Target: density of GaIn3AsN3 (Pm) equal to 6.450 g/cm³, tolerance 0.004 g/cm³. Variable: strain along [100] under uniaxial stress. Method: r2SCAN. Program: VASP. Runs are available only at the following settings: -3.6, -2.4, -1.2 and 0 %.

At 0 %, the calculated value is 6.419 g/cm³. The current result is too low. It is known that stretching a crystal usually lowers its density. Accordingly, -2.4 % is chosen next. Result: 6.477 g/cm³. Assuming a linear dependence between the last two runs gives -1.3 %. The closest setting available, -1.2 %, yields 6.448 g/cm³. The tolerance is met. No further runs are made.